The question addressed by these PBE+D3(BJ) calculations in VASP is at which pressure the mean nearest-neighbour distance of ReMoS4 (R3m) equals 2.389 Å, within a tolerance of 0.001 Å. Only the settings 0, 1.5, 3 and 4.5 GPa were available for the runs.

A first calculation at 1.5 GPa returns 2.393 Å. At this point the result is too high. It is known that pressure usually brings the atoms closer together. This points the search toward 4.5 GPa, where the value is 2.385 Å. From the last two runs, a linear estimate puts the target at about 3.0 GPa. The closest setting available is 3 GPa, and there the result is 2.389 Å. This meets the target of 2.389 Å within the tolerance, so the search stops after three runs.